Finding the strain along [001] under uniaxial stress that gives Ta2PbO6 (Pnma) a chosen volume per atom

At which strain along [001] under uniaxial stress does the volume per atom of Ta2PbO6 (Pnma) reach 13.323 Å³, within 0.005 Å³? Calculations with PBEsol in VASP answer this. Calculations can be run only at the settings -0.8, 0, +0.8 and +1.6 %, so the answer has to be taken from among these values.

At +0.8 %, the first run yields 13.359 Å³. Here the value is too high, and stretching a crystal usually gives it more volume. This points to -0.8 % as the next setting, which yields 13.287 Å³.

The last two results, joined by a straight line, reach the target at about 0.00 %. A run at 0 %, the nearest setting, gives 13.322 Å³. This is within the tolerance of the target, so the search ends after three runs.